Which of 13 crystals that contain oxygen has a band gap of 2.8 eV, within 0.1 eV? We calculate the band gap for one candidate at a time, with PBEsol in VASP 6.6.1. The formation energy of every candidate is known from earlier calculations. Here they are.

```
candidate             structure  formation energy (eV/atom)
SrCdSn2O6                    R3                      -1.919
ErTaS2O2                   R-3m                      -2.031
MgSc2HfO6                    R3                      -3.454
TiMn2BiO6                    R3                      -1.920
SrRuO3                 P6_3/mmc                      -1.898
RuBiO3         cubic perovskite                      -0.808
Ba2CaWO6                  Fm-3m                      -2.894
AlAuO3                     C2/c                      -1.425
SrZr2PbO6                  Pmm2                      -2.971
In2Au2Te3O3                  C2                      -0.493
Zr2SnPbO6                   R3m                      -2.568
SrCaTi2O6                  P4mm                      -3.251
Lu2TaNbSi4O16             P-4m2                      -3.090
```

Earlier results hold a useful hint for crystals that contain oxygen. Those with a higher formation energy tend to have a smaller band gap. So the formation energy guides the search.

1. First we calculate Zr2SnPbO6. Its band gap is 2.6 eV.
2. The value is below the target. Next comes Ba2CaWO6, whose formation energy is lower at -2.894 eV/atom. The result is 2.8 eV.

With this crystal the search is complete.